Thickness of a film with (11-20) faces as a handle on the minimum direct gap of AlAgS2 (P3m1)

What we want is the thickness of a film with (11-20) faces at which AlAgS2 (P3m1) has a minimum direct gap of 1.454 eV, give or take 0.020 eV. To find it, we run PBE calculations in CP2K 2026.2. Before any of these calculations, the crystal structures had been relaxed with PBEsol, which is another method. Here the choice is fixed in advance: a run is possible at 5.2, 8.7, 12.2 and 15.7 Å and at no other setting.

Our first run is at 12.2 Å, and it returns 1.529 eV. The result is too high. To find out which way to go, we need a second point, taken at 15.7 Å, and it comes out at 1.587 eV. Wrong direction. The next run is on the other side, at 8.7 Å, which gives 1.458 eV. So we are within the tolerance of the target and can stop here.

Below is every run from the steps above, kept in the order they happened.

```json
[
  {"thickness (Å)": 12.2, "minimum direct gap (eV)": 1.529},
  {"thickness (Å)": 15.7, "minimum direct gap (eV)": 1.587},
  {"thickness (Å)": 8.7, "minimum direct gap (eV)": 1.458}
]
```